This section determines which share of As replaced by P brings the volume per atom of BAs (wurtzite) to 11.49 Å³ within 0.10 Å³, using HISS in the unnamed code. Calculations are available only at 0, 25, 50, 75 and 100 %.

The search starts at 25 %, where the result is 12.89 Å³. This is too high, and a single run does not show which direction lowers it, so a second run is made at 0 %. It gives 13.39 Å³.

A straight line through the last two runs reaches the target at about 95 %. The nearest available setting is 100 %, which gives 11.46 Å³. This lies within the tolerance, and the search ends after three runs.

All runs described in this section are collected in the following table, in the order in which they were performed.

| share replaced (%) | volume per atom (Å³) |
|---|---|
| 25 | 12.89 |
| 0 | 13.39 |
| 100 | 11.46 |